The question is which strain along [0001] under uniaxial stress brings the mean nearest-neighbour distance of Si3GeC4 (P3m1) to 1.8974 Å, within 0.0010 Å. Calculations with PET-OMat-S+D3(BJ) in UPET answer it. Runs are possible only at -1.5, -0.75, 0, +0.75 and +1.5 %.

At -1.5 %, the first result is 1.8758 Å. The value so far is too low. It is known that stretching a crystal usually moves its atoms apart. This points to -0.75 %. The run there gave 1.8829 Å.

A straight line through the last two runs reaches the target near +0.78 %. The nearest available setting is +0.75 %. It gives 1.8974 Å. The value falls inside the tolerance. The search took three runs in all.